Goal: a density of 5.30 g/cm³, to within 0.08 g/cm³. The candidates are 11 crystals of space group P3m1. SevenNet-0 calculations in SevenNet 0.13.0 are run for one at a time.

For every candidate, the mean atomic mass is known in advance:

| candidate | mean atomic mass (u) |
|---|---|
| AlGa2SbN2 | 52.70 |
| BeCd3Te2Se2 | 94.92 |
| Al2GaBP4 | 32.30 |
| Mg2HgTe2Se | 97.23 |
| GeSnCO | 54.84 |
| MgHgNF | 64.47 |
| YAl3N4 | 28.23 |
| Al2InB3N6 | 23.77 |
| AlInSbAs | 84.62 |
| Be3HgSeS3 | 50.35 |
| In3As2N | 84.72 |

The choice is guided by earlier results. In crystals of space group P3m1, a higher mean atomic mass mostly comes with a higher density.

1. We start with Be3HgSeS3. The result is 4.84 g/cm³.
2. This falls short. A higher mean atomic mass should help, so MgHgNF is tried. Its mean atomic mass is 64.47 u, its result 6.74 g/cm³.
3. Above target, so the search turns to a lower mean atomic mass. AlGa2SbN2 has 52.70 u and gives 5.31 g/cm³.

That is close enough to 5.30 g/cm³. The search ends after three runs.